Here we search for the strain along [001] under uniaxial stress that gives Zr3HfO8 (P-4m2) a band gap of 4.175 eV, to within 0.005 eV. The calculations are done with PBE, using Quantum ESPRESSO 7.5. To answer this, we work with a short list of settings: 0, +1.2, +2.4 and +3.6 %. No other settings can be used for the runs.

The search starts at 0 %, where the result is 4.131 eV. With +2.4 %, the next run gives 4.206 eV. We chose this setting because the first run, made at one end of the range, gave a value that was too low, which leaves only the settings on one side. If we draw a straight line through the last two results, it meets the target at roughly +1.4 %. We take the closest available setting, +1.2 %, and get 4.175 eV. Because this is within the tolerance, the search is finished after three runs.